Matching a desired band gap within a set of crystals that contain zinc

Which of 13 crystals that contain zinc has a band gap of 1.7 eV, within 0.1 eV? We answer this by calculating candidates one by one with HSE06@PBE in GPAW 26.7.0. The geometries used here come from an earlier relaxation with r2SCAN. The candidates and their known mean atomic mass are these:

```
candidate        structure  mean atomic mass (u)
Zn4Be2Cd3Hg3S12         Cm                    67
ZnSiO3                R-3c                    28
ZnGeO3                Pnma                    37
Zn2Ag4Si2S7O            P1                    54
Zn3SiGe2C3S3          P31m                    42
Zn3Cd3SeS5            P3m1                    64
MgZnO2               P-3m1                    30
ZnCd3Se4                Pc                    90
Zn2PI                 P3m1                    72
Zn2Cd2TeSeS2            Pm                    78
ZnGeO3                 R3c                    37
ZnH2SO5                P-1                    20
Zn2HgTe3              P3m1                   119
```

For crystals that contain zinc, a higher mean atomic mass mostly goes with a smaller band gap, as earlier results show. We use this to choose among the candidates.

The first candidate is Zn2Cd2TeSeS2, and its band gap comes out as 0.9 eV. Since the result is too low, we move to Zn3Cd3SeS5, whose mean atomic mass of 64 u is lower. Its result is 2.2 eV. Following a straight line through the previous two results leads to a mean atomic mass of about 69 u, so the next candidate is Zn4Be2Cd3Hg3S12, at 67 u. It gives 1.7 eV. It matches the target of 1.7 eV, and the search stops with this crystal.